For Ru2SnPb3O9 (P4/mmm), the biaxial strain in the (100) plane giving an in-plane stress of 2.7 GPa, with a tolerance of 0.5 GPa, was searched for. The calculations were carried out at the PET-OMat-S level using UPET. Only the settings -2, -1, +1 and +2 % can be used for the runs.

At +2 %, a value of 4.6 GPa was obtained in the first run. So far the result is too high. It is known that more stretching needs more tensile stress. Accordingly, -1 % is chosen as the next setting, and -2.6 GPa is obtained. A straight line through the last two runs reaches the target at about +1.2 %. The nearest available setting, +1 %, was used next and gave 2.5 GPa. This lies within the tolerance, and the search is ended.